# Finding the biaxial strain in the (001) plane that gives GaInS3 (C2/m) the wanted band gap

I am looking for the biaxial strain in the (001) plane at which the band gap of GaInS3 (C2/m) comes to 1.678 eV (within 0.008 eV), using HSE06@PBE in GPAW 26.7.0. The starting point was a set of structures relaxed earlier with r2SCAN. For this question I am limited to the settings -0.5, 0, +0.5 and +1 %, and I cannot place runs between them.

I started at 0 %, which gives 1.733 eV. The value is above the target, and with a single point I cannot tell which way to move. I tried +1 % next and got 1.621 eV. A straight line through the last two runs reaches the target at about +0.49 %. The nearest available setting is +0.5 %, which gives 1.678 eV. With that, the target of 1.678 eV is met within the tolerance, after three runs in total.

The runs described in this report are summarised below in the order they were made.

<table>
<tr><th>strain (%)</th><th>band gap (eV)</th></tr>
<tr><td>0</td><td>1.733</td></tr>
<tr><td>1</td><td>1.621</td></tr>
<tr><td>0.5</td><td>1.678</td></tr>
</table>